For La2Ti2O7 (Fd-3m), the strain along [110] under uniaxial stress that gives a volume per atom of 12.933 Å³ within 0.006 Å³ is determined with r2SCAN, using VASP. Only the settings 0, +0.5, +1 and +1.5 % are available for runs.

At 0 %, a value of 12.892 Å³ is obtained in the first run.
The value obtained so far is too low. Since stretching a crystal usually gives it more volume, +1 % was run next, and 12.949 Å³ was obtained.
The last two runs, joined by a straight line, point to about +0.72 %. The nearest setting that can be used is +0.5 %, where 12.920 Å³ is found.
The search ends without a setting being found. The results for +0.5 % and +1 %, which are neighbours among the available settings, enclose 12.933 Å³, yet both lie outside the tolerance. +0.5 % comes closest, at 12.920 Å³. By linear interpolation, 12.933 Å³ would be reached at about +0.72 %.